We sought the pressure at which the lattice parameter b of NiPdPt2Ge4 (Pm) reaches 3.6027 Å, within 0.0030 Å, using PET-OMat-S calculations in UPET. The calculations are limited to 0, 1.5, 3, 4.5 and 6 GPa.

We started at 0 GPa and obtained 3.6665 Å. So far the result is too high. It is known that pressure usually shortens the lattice parameters. The search therefore moves to 3 GPa. There the value is 3.6303 Å. The last step went the right way but not far enough, so the next run was at 4.5 GPa, further on. It gave 3.6159 Å. Drawing a straight line through the last two results gives about 5.9 GPa for the target. The closest setting available, 6 GPa, gave 3.6030 Å. This lies within the tolerance of the target value. No further runs are needed.